**Finding a crystal with a set Young's modulus among crystals that contain phosphorus**

Which of 10 crystals that contain phosphorus has a Young's modulus of 335.42 GPa, within 10.00 GPa? We calculate the Young's modulus one candidate at a time with PET-MAD-S 1.6 in UPET.

The candidates and their volume per atom, as found in earlier calculations, are these:

```
candidate,structure,volume per atom (Å³)
GaIn4Sb3P2,Cm,29.71
AlB5As2P4,P3m1,13.58
WP,WC type,14.52
Cd2P2O7,C2/m,12.46
Zr2Hf2PC3,R-3m,14.10
In4SbAsP2,Cm,28.52
HfNbP2,P-3m1,17.11
In4B2As3P3,Cm,21.35
B5PN4,R3m,6.85
Ga2In2Bi3P,Pmm2,31.71
```

We choose candidates with one rule in mind: in earlier results for crystals that contain phosphorus, those with a larger volume per atom mostly had a lower Young's modulus. Candidate one: B5PN4. Result: 603.34 GPa. That result is too high, so a crystal with a larger volume per atom comes next: In4B2As3P3, whose volume per atom is 21.35 Å³. It gives 105.10 GPa. A linear estimate based on the last two results gives a volume per atom of about 14.65 Å³. The closest remaining candidate, WP with 14.52 Å³, gives 334.10 GPa. This is the crystal we were looking for, so the search ends here.